The pressure at which TaNbV2Si4 (Pmmm) attains a specified lattice parameter a

This brief records a search for the pressure that brings the lattice parameter a of TaNbV2Si4 (Pmmm) to 3.33 Å, to within 0.01 Å, using PBEsol as implemented in VASP 6.6.1. Calculations are available only at the following settings: 0, 4, 8 and 16 GPa.

At 0 GPa, the initial calculation yields 3.35 Å. At this stage the result is too high. It is known that pressure usually shortens the lattice parameters. The search therefore moves to 8 GPa, where the value is 3.31 Å.

The straight line through the previous two results meets the target at about 4.0 GPa. Taking the nearest available setting, 4 GPa, the value obtained is 3.33 Å. This lies within the tolerance, and the search ends here.